A target density of states near the Fermi level among films with (100) faces

Target: a density of states near the Fermi level of 0.43 states/eV per atom, within 0.04 states/eV per atom, among 13 films with (100) faces. Candidates are computed one by one using PBEsol in Quantum ESPRESSO. The table lists the mean nearest-neighbour distance of each candidate, taken from earlier calculations.

| candidate | crystal structure | film | mean nearest-neighbour distance (Å) |
|---|---|---|---|
| HfTi5N6(100) | C2/m | 9.0 Å | 2.039 |
| CoNiSi4(100) | C2/m | 18.5 Å | 2.282 |
| MoP2(100) | C2/m | 7.4 Å | 2.400 |
| ZrNiGe2(100) | Pmn2_1 | 5.9 Å | 2.500 |
| WP2(100) | C2/m | 3.7 Å | 2.421 |
| IrRu3(100) | Imm2 | 8.1 Å | 2.571 |
| HfTiN2(100) | C2/m | 4.6 Å | 2.065 |
| LiZr(100) | P4/nmm | 6.0 Å | 2.948 |
| PdF2(100) | P4_2/mnm | 12.0 Å | 2.090 |
| HfTi2(100) | C2/m | 7.3 Å | 2.783 |
| GaRu3(100) | I4/mmm | 7.4 Å | 2.548 |
| TaNbN(100) | P4/nmm | 4.7 Å | 2.063 |
| NiPtMo(100) | Imm2 | 4.0 Å | 2.456 |

Earlier results for films with (100) faces show that those with a larger mean nearest-neighbour distance mostly have a higher density of states near the Fermi level, which guides the choice.

1. First up is LiZr(100): 1.16 states/eV per atom.
2. Too high. Next is ZrNiGe2(100), with the smaller mean nearest-neighbour distance of 2.500 Å, giving 0.57 states/eV per atom.
3. By a straight line through the last two results, the target lies at a mean nearest-neighbour distance of about 2.394 Å. The closest remaining crystal, MoP2(100) (2.400 Å), gives 0.43 states/eV per atom.

That matches 0.43 states/eV per atom within tolerance, and this crystal is the one looked for, found after three runs.